The task: find, among 11 sheets that contain hafnium, a crystal whose work function equals 4.590 eV to within 0.050 eV. PBE+D3(BJ) calculations in VASP handle one candidate at a time.

Earlier calculations give the mean nearest-neighbour distance of each candidate, as the following table lists.

```
candidate            form  mean nearest-neighbour distance (Å)
HfSnSe2S2        4 layers                                 2.60
ZrHfTiSe6        2 layers                                 2.61
HfNbSe4      single layer                                 2.62
ZrHfTi2Se8       2 layers                                 2.59
HfSnSe4          2 layers                                 2.69
HfTiSe4          3 layers                                 2.58
HfTe3            3 layers                                 2.89
HfTeS            4 layers                                 2.65
Hf2TaSe4S2       2 layers                                 2.57
ZrHfNbTe6    single layer                                 2.84
ZrHf2Te3Se3  single layer                                 2.74
```

Earlier results for sheets that contain hafnium show that those with a larger mean nearest-neighbour distance mostly have a smaller work function. We use this to guide the choice.

HfTeS comes first. Its work function is 5.256 eV. Since the value is too high, we choose ZrHfNbTe6, with a larger mean nearest-neighbour distance of 2.84 Å, and obtain 4.615 eV. The result satisfies the target 4.590 eV, so the search ends here. It takes two runs.